Determination of the biaxial strain in the (111) plane that yields a prescribed volume per atom in Nb3Si (Pm-3n)

The biaxial strain in the (111) plane at which the volume per atom of Nb3Si (Pm-3n) reaches 15.89 Å³, within 0.04 Å³, is sought here by calculations with LDA in Quantum ESPRESSO. The settings considered here are restricted to -2.4, -1.2, 0, +1.2 and +2.4 %.

An initial run is made at +1.2 % and results in 16.08 Å³. It is known that stretching a crystal usually gives it more volume. With the current value too high, the calculation was therefore repeated at 0 %, which yielded 15.89 Å³. The result is therefore sufficiently close to the target of 15.89 Å³, and no further runs were needed.